This problem asks for the strain along [110] under uniaxial stress that brings the density of SiO2 (rutile) to 4.069 g/cm³, within 0.008 g/cm³. Each run is a PBE calculation in VASP. Runs are possible at -1.2, 0, +1.2 and +2.4 %, and at no intermediate or other setting.

Starting at 0 %, the calculation gives 4.133 g/cm³.

With the value too high, the choice of the next setting follows from physics: stretching a crystal usually lowers its density. The run at +1.2 % gives 4.093 g/cm³.

A linear estimate from the last two results places the target at about +1.9 %. The closest setting available, +2.4 %, gives 4.051 g/cm³.

Neither +1.2 % nor +2.4 % gives a result within the tolerance, although the target of 4.069 g/cm³ lies between them and they are neighbours among the available settings. The nearer one is +2.4 %, with 4.051 g/cm³. By linear interpolation, the target would be reached at about +1.9 %.